At what thickness of a hydrogen-capped film with (110) faces does Sn (diamond) have a minimum direct gap of 0.983 eV, within 0.060 eV? This is determined by calculation, using LDA in the unnamed plane-wave code. The settings that can be calculated are 4.7, 7.1, 9.5 and 11.8 Å. Values in between cannot be run.

The initial run was made at 9.5 Å and gave 0.578 eV.

The value is below the target. With only one point the direction is unknown, so we tried 11.8 Å, which gives 0.348 eV.

The last step went the wrong way, so the next run was at 7.1 Å, on the other side. It gives 0.956 eV.

This is within tolerance of the target, so the search ends after three runs.